# Finding the pressure that gives HfSi3Ge2C2 (P3m1) a chosen lattice parameter a

The aim is a lattice parameter a of 3.03 Å for HfSi3Ge2C2 (P3m1), within 0.01 Å, and the setting to vary is the pressure. Each run is a MACE-MPA-0 calculation in MACE. The runs I have available cover 0, 4, 8, 12 and 16 GPa and nothing in between.

To start, I take 12 GPa and get 3.05 Å.
I have a value that is too high. Because pressure usually shortens the lattice parameters, the next setting to try is 16 GPa, and it yields 3.03 Å.
That meets the target 3.03 Å within the tolerance, and I stop.